### Screening crystals of space group Pmn2_1 for a target band gap

The candidates are 8 crystals of space group Pmn2_1. The goal is a band gap of 1.643 eV, within 0.070 eV. Each candidate is calculated separately with r2SCAN in GPAW. Structure relaxation was done in a separate step with LDA.

The mean atomic mass of every candidate is already known and is listed below.

| candidate | mean atomic mass (u) |
|---|---|
| HfTi3Si4 | 54.30 |
| GaCuSe2 | 72.80 |
| SiGe2 | 57.78 |
| In2AsP | 83.88 |
| GaInN2 | 53.14 |
| Ga2AsP | 61.34 |
| PtIrGe2 | 133.14 |
| Al2AsP | 39.96 |

Earlier results cover crystals of space group Pmn2_1. They show that a higher mean atomic mass mostly comes with a smaller band gap. The workflow uses this to pick candidates. The search begins with GaCuSe2, which gives a band gap of 0.000 eV. The result lies below the target. The search moves to a lower mean atomic mass. The next candidate is GaInN2, with 53.14 u. It yields 0.965 eV. The target is higher than this result. The next choice is Al2AsP, whose mean atomic mass is lower, at 39.96 u. It gives 1.696 eV. This crystal meets the tolerance. The search among candidates is complete.